Which biaxial strain in the (001) plane gives Si2N2O (Cmc2_1) a minimum direct gap of 5.050 eV, to within 0.040 eV? Runs with PBE in GPAW 26.7.0 settle the question. Only the settings -2.4, -1.2, 0, +1.2 and +2.4 % are available for runs.

The first run, at 0 %, gives 4.880 eV. Too low, and with only one point you cannot tell the direction. The next run, at +1.2 %, gives 4.701 eV.

From a linear estimate, the target lies at about −1.1 %. You run the nearest setting, −1.2 %, which gives 5.060 eV. That meets the target within the tolerance. The search ends here, after three runs.

For reference, the table below repeats each run from this section in the order in which it was performed.

| strain (%) | minimum direct gap (eV) |
|---|---|
| 0 | 4.880 |
| 1.2 | 4.701 |
| −1.2 | 5.060 |